### Adjusting the minimum direct gap of Si7Ge (P-43m) by varying the biaxial strain in the (001) plane

We look for the biaxial strain in the (001) plane that brings the minimum direct gap of Si7Ge (P-43m) to 0.91 eV within 0.02 eV, calculating with HSE06 in PySCF 2.15.1. Structural relaxation was not part of these runs. It had been done before, with PBE. Calculations are available only at the following settings: -3.6, -2.4, -1.2 and 0 %.

Run 1 is made at 0 %. It gives 1.13 eV.

The value obtained at the extreme setting used first is too high. This leaves only the settings on one side to be examined, beginning with -2.4 %, for which the calculation gives 0.92 eV. This value satisfies the tolerance, so the protocol stops at this point.